The question for CdSe (zinc blende) is this: at which share of Se replaced by S does its density come to 5.3 g/cm³, within 0.1 g/cm³? Calculations with r2SCAN in VASP 6.6.1 will tell us. The only settings at which we can run the calculation are 0, 25, 50, 75 and 100 %.

At 75 %, the first calculation gives a value of 4.9 g/cm³. This is too low, and a single run does not tell us which way to move, so we make a second run at 50 %. It gives 5.1 g/cm³.

By a linear estimate from the last two runs, the target should lie at about 25 %. The run at 25 %, the nearest setting available, gives 5.3 g/cm³. The result therefore lies close enough to the target of 5.3 g/cm³, and we stop after three runs.